Among 12 crystals of four elements, the search looks for one with a transverse speed of sound of 3.96 km/s (within 0.07 km/s). Each candidate is calculated separately with PET-OMat-S in UPET.

The table below lists the mean atomic mass of each candidate, which was known before the search began.

```
candidate    structure  mean atomic mass (u)
Cd5TeSeS3          R3m                  86.5
VW2CN2            Amm2                  76.4
TaNi2PtSi4          Pm                  75.7
Sc2Pd3Ru3C2      P-4m2                  73.6
Mg2Cu2SnSb      Pmn2_1                  69.4
ZrTiNb2N4          R3m                  47.6
Al3BP2N2            Pm                  22.7
Al4CdAs4S          R3m                  55.2
ZrVSiC             R3m                  45.6
Nb3WMo2C3         P3m1                  76.7
ZrTiSiN            R3m                  45.3
Al2GaAsN2         Imm2                  37.8
```

Among crystals of four elements, earlier results suggest that the transverse speed of sound mostly falls as the mean atomic mass rises. The search uses this to choose the next candidate.

The first candidate is Al3BP2N2, and its transverse speed of sound comes out as 5.17 km/s. Too high, so the next choice is ZrTiNb2N4, whose mean atomic mass is higher (47.6 u). The result is 3.97 km/s. This crystal fits the search, and no further candidates are needed.